To find a minimum direct gap of 6.319 eV within 0.200 eV among 8 crystals that contain silicon, we calculated the candidates one at a time with HSE06@PBE in GPAW. For the structures, we relied on a prior relaxation with r2SCAN.

The table below gives the known mean atomic mass of each candidate.

| candidate | structure | mean atomic mass (u) |
|---|---|---|
| SiPb2Se4 | P2_1/c | 108 |
| Si10GeSn | Cm | 39 |
| K3SiF7 | P4/mbm | 25 |
| Cd2SiH2O5 | Imm2 | 33 |
| SiGeO4 | C2 | 27 |
| Hf3Si3N8 | R3 | 52 |
| RbAlSiO4 | P6_3 | 29 |
| SiGe2 | Imm2 | 58 |

The choice is guided by earlier results for crystals that contain silicon, where the minimum direct gap is mostly smaller when the mean atomic mass is higher.

1. The search begins with Hf3Si3N8, at 4.053 eV.
2. That is too low, so next comes a crystal with a lower mean atomic mass: SiGeO4, at 27 u. It gives 6.329 eV.

This is the crystal the search was after, found after two runs.